### Finding the strain along [1-100] under uniaxial stress that gives Ga2SeS (P6_3mc) a chosen transverse strain

This section searches for the strain along [1-100] under uniaxial stress that brings the transverse strain of Ga2SeS (P6_3mc) to 0.3 %, to within 0.1 %, using PBEsol+D3 calculations in GPAW. Only the settings -2, -1, +1 and +2 % are available for runs.

The search starts at +1 %, with a result of -0.2 %.

Here the value is too low, and a crystal that is stretched in one direction usually shrinks across it. This points to -1 % as the next setting, which yields 0.2 %. The result lies within the tolerance, and the search stops here.